The task is to find a crystal among 14 crystals that contain tin whose effective hole mass is 0.36 mₑ. A deviation of 0.06 mₑ is allowed. We calculate one candidate after another with r2SCAN+rVV10 in the unnamed code.

The minimum direct gap of each candidate was calculated earlier. The next table gives these values.

```
candidate   structure  minimum direct gap (eV)
Ge3Sn5O8         Imm2                    0.669
PtSnS4           P2/m                    1.577
SnBiSbTe4        C2/m                    0.540
SnPbAs2           R3m                    0.681
MgSnSe2        P4/nmm                    0.852
SnBiSbTe4        R-3m                    0.540
MgSnS2         P4/nmm                    1.196
GeSnO3            R32                    0.550
Ge7SnS8            Cm                    1.287
Si2SnO6          C222                    3.957
ZnSn3O4          P4mm                    1.924
GeSnO2           P4mm                    2.118
Ge2Sn2Se3S         Pm                    1.176
BaSnO2           P4mm                    1.545
```

Earlier results for crystals that contain tin show a trend. Those with a larger minimum direct gap mostly have a larger effective hole mass. We use this to choose the next candidate.

1. First comes PtSnS4. The calculated effective hole mass is 0.88 mₑ.
2. The last result is too high. We therefore try SnPbAs2, whose minimum direct gap of 0.681 eV is smaller. This gives 0.39 mₑ.

This crystal meets the tolerance. The search ends after two runs.